Screening films with (010) faces that contain phosphorus by electron affinity

The aim is to find, among 8 films with (010) faces that contain phosphorus, a crystal whose electron affinity is 5.2 eV within 0.1 eV. We calculate one candidate after another, using LDA in CP2K. We took the crystal structures as relaxed beforehand with PBE.

Earlier calculations provide the band gap of every candidate. We collect them in the following table.

| candidate | crystal structure | film | band gap (eV) |
|---|---|---|---|
| Ga3As2P(010) | Imm2 | 12.0 Å | 0.93 |
| Ga6As5P(010) | Cm | 18.2 Å | 0.66 |
| Al2Ga4Sb4AsP(010) | – | 9 Å, P at the surface | 0.60 |
| AlTlAsP(010) | Pm | 6.2 Å | 0.60 |
| P2Te3(010) | Pnma | 3.8 Å | 1.12 |
| AlGa2P3(010) | Imm2 | 5.8 Å | 0.35 |
| Al4GaAsP4(010) | Cm | 5.9 Å | 0.36 |
| Al4As3P(010) | Cm | 10.0 Å | 0.85 |

To choose the next candidate, we rely on a trend seen in earlier results for films with (010) faces that contain phosphorus: a larger band gap mostly comes with a smaller electron affinity. Starting with P2Te3(010), we get 4.0 eV. The result is below the target, so we pick a crystal with a smaller band gap. Al2Ga4Sb4AsP(010), at 0.60 eV, gives 4.2 eV. Too low, so we move to a smaller band gap and try AlGa2P3(010) (0.35 eV). Its result is 5.4 eV. Going by a linear estimate through the last two results, the target lies at a band gap near 0.39 eV. Among the remaining crystals, Al4GaAsP4(010) is closest with 0.36 eV, and it gives 5.3 eV. This is the crystal we were looking for, and the search ends here.